At which biaxial strain in the (001) plane does the electronic permittivity of KNbO3 (P4mm) come to 4.38, within 0.05? This is answered with PBE in the unnamed plane-wave code. The available runs are limited to -2.4, -1.6, -0.8 and 0 %.

Starting at 0 %, the value is 5.34. Too high a result at the end of the range leaves only one direction open. The first run gave such a result. The next run therefore uses -1.6 %. It yields 4.77. A straight line through the last two points crosses the target at about -2.69 %. The run at -2.4 %, the nearest setting, gives 4.36. That is within the tolerance, so no further run is needed.